Target: minimum direct gap of Zn4SeS3 (P3m1) equal to 1.388 eV (tolerance 0.008 eV). Varied: biaxial strain in the (11-20) plane. Method: PBEsol+D3(BJ)+SOC, GPAW. Input structures: relaxed with PBEsol. The permitted settings are 0, +0.5, +1 and +1.5 %. No other values can be requested.

The first run, at 0 %, gives 1.433 eV. The search started at an end of the setting range. That run gave a value above the target, so the remaining candidates all lie on one side of it. +0.5 % is next and gives 1.386 eV. That lies within the tolerance, so no further runs are made.